To find which of 9 crystals that contain nickel reaches a density of 7.47 g/cm³ within 0.10 g/cm³, the candidates are calculated in turn with CHGNet 0.3.0 in the chgnet package.

The candidates are listed below together with their mean atomic mass, which does not need to be calculated.

\begin{tabular}{lrr}
\hline
candidate & structure & mean atomic mass (u) \\
\hline
Ga2CoNi & P4/mmm & 64.27 \\
LaNi2 & P6/mmm & 85.43 \\
FeNi & P4/nmm & 57.27 \\
Fe3NiN & Pm-3m & 48.05 \\
Ca3TiNiO6 & R-3c & 29.34 \\
CdNi2O4 & I4\_1/amd & 41.97 \\
Ni3Sb & Cu3Au type & 74.46 \\
FeCoNiPd & Pmmm & 69.97 \\
Cs2NiAuF6 & Fm-3m & 63.55 \\
\hline
\end{tabular}

Earlier results for crystals that contain nickel show that those with a higher mean atomic mass mostly have a higher density. The next candidate is chosen with this in mind.

The first crystal to be calculated is CdNi2O4, and the result is 6.03 g/cm³.

Since the value is too low, a candidate with a higher mean atomic mass is chosen next. This is FeNi, whose mean atomic mass is 57.27 u, and its result is 8.60 g/cm³.

By a straight line through the two latest results, the target lies near a mean atomic mass of 50.54 u. So next is Fe3NiN, at 48.05 u: 7.56 g/cm³.

With this result inside the tolerance, the crystal is identified, and the workflow stops after three runs.